For RuO4 (P-43n) I look for the pressure at which the minimum direct gap comes to 2.47 eV, within 0.01 eV, using r2SCAN+D3(BJ) calculations in VASP 6.6.1. My calculations are limited to the following settings: 0, 0.5, 1 and 2 GPa.

The first run, at 0.5 GPa, gives 2.55 eV. Too high, then. I do not yet know which way to move, so I try 1 GPa, which gives 2.52 eV. Drawing a straight line through the last two results, I expect the target near 1.83 GPa. I take the closest available setting, 2 GPa, and get 2.47 eV. This is near enough to 2.47 eV, and the search is finished.